## Finding the right pressure for a chosen lattice parameter c in TiSiO4 (P-3m1)

We look for the pressure that gives TiSiO4 (P-3m1) a lattice parameter c of 9.47 Å, within 0.01 Å. Each run is a PET-OMat-S calculation in UPET. Runs were possible at a fixed set of settings only. These were 0, 2, 4, 6 and 8 GPa.

A first calculation at 0 GPa gives 9.55 Å. The current value is too high. Here the physics helps, since pressure usually shortens the lattice parameters. The next setting is therefore 4 GPa. It gives 9.50 Å. A linear estimate puts the target at roughly 6.4 GPa. We try 6 GPa, the nearest setting, and get 9.47 Å. The value is within the tolerance. No further runs are needed.